### Finding a crystal with a given maximum zone-centre phonon frequency without LO shift among crystals that contain antimony

Aim of this series: pick out, from 14 crystals that contain antimony, a crystal with a maximum zone-centre phonon frequency without LO shift of 717.56 cm⁻¹ within 20.00 cm⁻¹, calculating one candidate at a time with PET-MAD-S 1.6 in UPET. Values of bulk modulus from earlier calculations, one per candidate:

```
candidate     structure  bulk modulus (GPa)
Ga3In2SbAs4         R3m                  55
Ba2InSbO6        P4/mmm                 132
AlSbP2F2           P2/m                  56
SrLi2CdSb2       Pmc2_1                  27
GaSb              I-4m2                  59
Cu2AgSbS4         I-42m                  68
K2Cd2SbP           P3m1                  22
GaIn3Sb3P          Pmm2                  48
GaIn4Sb3As2        Imm2                  48
In4Sb3P            Pmm2                  47
Al2InSbN4            Pm                 138
AlGa3Sb2P2         P3m1                  63
Zn2Ge2SbAsP2         P1                  66
GaIn3SbP3            Pm                  59
```

Guide for the choice: in earlier results for crystals that contain antimony, those with a higher bulk modulus mostly also had a higher maximum zone-centre phonon frequency without LO shift.

1. The search began with Zn2Ge2SbAsP2. Result: 349.48 cm⁻¹.
2. The last result was below the target. Next was Ba2InSbO6, chosen for its higher bulk modulus of 132 GPa, and it gave 703.87 cm⁻¹.

That matched the target of 717.56 cm⁻¹ within the tolerance, and the search among crystals stopped here.